Search among indium-doped crystals that contain nitrogen by maximum gap near the Fermi level

Among 11 indium-doped crystals that contain nitrogen, a crystal with a maximum gap near the Fermi level of 1.0 eV within 0.1 eV is sought. The maximum gap near the Fermi level is calculated for one candidate at a time, with PBEsol in VASP.

The table below lists the change in volume per atom of each candidate, taken from earlier calculations.

```
candidate  crystal structure                      defect  change in volume (%)
YSc5N6                  P2/m  In-doped, cell of 24 atoms                 1.146
Hf3Si3N8                  C2  In-doped, cell of 28 atoms                 4.589
ZnGeN2                  R-3m  In-doped, cell of 28 atoms                 3.433
Sc4GaN5                 R-3m  In-doped, cell of 40 atoms                 1.569
SiGe5N8                  I-4  In-doped, cell of 28 atoms                 3.305
Al4GaN5                  R3m  In-doped, cell of 40 atoms                 1.731
Si3N4                 P6_3/m  In-doped, cell of 28 atoms                 4.802
TiNF                  I4_1md  In-doped, cell of 30 atoms                 2.809
YGa3N4                  P3m1  In-doped, cell of 32 atoms                 2.039
GaAl3N4                 P3m1  In-doped, cell of 32 atoms                 2.172
Si2GeN4                   Cc  In-doped, cell of 28 atoms                 3.335
```

The choice is guided by earlier results for indium-doped crystals that contain nitrogen, in which a larger change in volume per atom mostly came with a larger maximum gap near the Fermi level.

The first candidate is In-doped Al4GaN5, with a calculated maximum gap near the Fermi level of 2.6 eV. With the result too high, In-doped YSc5N6 is calculated next, as its change in volume per atom of 1.146 % is smaller. The value obtained is 0.2 eV. The last two results, joined by a straight line, point to a change in volume per atom of about 1.341 %. The candidate In-doped Sc4GaN5, with 1.569 %, lies closest and gives 0.3 eV. No crystal was found. The change in volume per atom sought was narrowed to the range from 1.569 % to 1.731 % by the results and the guiding rule, and no untried candidate falls within it. The closest value, 0.3 eV, was recorded for In-doped Sc4GaN5.